Screening films with (110) faces for a prescribed ionisation energy

The aim is to find, among 10 films with (110) faces, a crystal whose ionisation energy is 7.515 eV within 0.090 eV. Each candidate is calculated in turn with HSE06 in VASP. Before these calculations, the structures were relaxed with PBEsol. Earlier calculations provide the band gap for every candidate. The following table collects these values.

| candidate | crystal structure | film | band gap (eV) |
|---|---|---|---|
| CsI(110) | CsCl type | 15.9 Å | 4.4 |
| PbCl2(110) | fluorite | 4.9 Å | 4.6 |
| KTi2AlO6(110) | Amm2 | 6.4 Å | 1.5 |
| HgS(110) | zinc blende | 14.6 Å | 1.1 |
| BeSe(110) | zinc blende | 9.1 Å | 3.0 |
| SrF2(110) | fluorite | 14.3 Å | 7.1 |
| BeTe(110) | zinc blende | 7.9 Å | 2.5 |
| HfPtSn2Te8(110) | – | 11 Å, Hf at the surface | 0.5 |
| CsF(110) | rock salt | 17.1 Å | 5.7 |
| AgCl(110) | rock salt | 3.8 Å | 3.2 |

Earlier results for films with (110) faces show that those with a larger band gap mostly have a higher ionisation energy. This guides the choice among the candidates.

Starting with HfPtSn2Te8(110), the result is 5.183 eV. Since the value is too low, PbCl2(110) is taken next for its larger band gap of 4.6 eV. The result is 7.539 eV. This value is within the tolerance. The search ends with this crystal, after two runs.